At which strain along [111] under uniaxial stress does the volume per atom of BeS (zinc blende) come to 14.71 Å³, within 0.01 Å³? I tried to answer this with r2SCAN calculations in VASP. Only the following settings could be computed: 0, +0.8, +1.6 and +2.4 %.

I began with +0.8 %, which gives 14.55 Å³. So far the value was too low. It is well established that stretching a crystal usually gives it more volume, so the next setting to try was +1.6 %, and it gave 14.63 Å³.

By a straight line through the last two points, the target should lie around +2.40 %. At +2.4 %, the nearest setting, the result is 14.71 Å³. That result lies within the tolerance, so three runs were all it took.

I have gathered all of these runs in the table that follows, listed in the order I ran them.

| strain (%) | volume per atom (Å³) |
|---|---|
| 0.8 | 14.55 |
| 1.6 | 14.63 |
| 2.4 | 14.71 |